# Searching crystals of space group P2/c for a given band gap

Problem: from 9 crystals of space group P2/c, find a crystal with a band gap of 3.4 eV (tolerance 0.1 eV). The band gap is computed with PBEsol in VASP for one candidate at a time.

Earlier calculations have already determined the formation energy of each candidate. These values are listed here.

\begin{tabular}{lr}
\hline
candidate & formation energy (eV/atom) \\
\hline
AgAuSn8 & -0.074 \\
ZrTiSi4 & -0.640 \\
ZrHfO4 & -3.582 \\
ZrGeO4 & -2.542 \\
BiSb & 0.012 \\
LuNbO4 & -3.245 \\
TaNbBi2O8 & -2.129 \\
NbAlO4 & -2.936 \\
AlAgTe2O8 & -1.288 \\
\hline
\end{tabular}

For crystals of space group P2/c, earlier results suggest that a higher formation energy usually comes with a smaller band gap, so the choice follows that trend.

The first candidate is TaNbBi2O8. Its band gap comes out as 2.7 eV.

This is too low, so a crystal with a lower formation energy is taken next: NbAlO4, with -2.936 eV/atom. It gives 3.2 eV.

From a linear estimate, the target corresponds to a formation energy of roughly -3.259 eV/atom. We therefore calculate LuNbO4, whose formation energy of -3.245 eV/atom is nearest to this, and obtain 3.3 eV.

After three runs, LuNbO4 is found to meet the target with 3.3 eV.